Which of the films with (001) faces that contain platinum meets the surface energy requirement

Among 11 films with (001) faces that contain platinum, the task is to find one with a surface energy of 1.8 J/m², within 0.1 J/m². The surface energy is calculated with EAM in LAMMPS, one candidate at a time. The table below lists the mean nearest-neighbour distance of every candidate, taken from earlier calculations.

| candidate | crystal structure | film | mean nearest-neighbour distance (Å) |
|---|---|---|---|
| Co3Ni2Pt(001) | I4_1/amd | 5.3 Å | 2.5361 |
| Ag2Pt3(001) | C2/m | 9.0 Å | 2.7182 |
| Pt2Mo(001) | Immm | 4.1 Å | 2.6006 |
| Au8Pt(001) | I4/mmm | 6.1 Å | 2.7569 |
| AuPt3(001) | C2/c | 9.1 Å | 2.7564 |
| Al2Cu2Pt(001) | C2/m | 4.5 Å | 2.5835 |
| Pd3Pt2(001) | Immm | 7.0 Å | 2.6671 |
| CoNiPt(001) | P2/m | 12.8 Å | 2.5122 |
| Ni3CuPt2(001) | P2/m | 6.2 Å | 2.4942 |
| Pd2Pt(001) | I4/mmm | 11.9 Å | 2.7329 |
| Fe2CoPt(001) | Cmcm | 6.1 Å | 2.4355 |

In earlier results for films with (001) faces that contain platinum, the mean nearest-neighbour distance and the surface energy mostly move in opposite directions, so that a larger mean nearest-neighbour distance tends to mean a lower surface energy. The candidates are picked with this in mind.

The search begins with Ni3CuPt2(001). Its surface energy is 2.6 J/m². Since the value is too high, the next choice is Pd3Pt2(001), with a larger mean nearest-neighbour distance of 2.6671 Å. The result is 1.8 J/m². This is the crystal the search was looking for.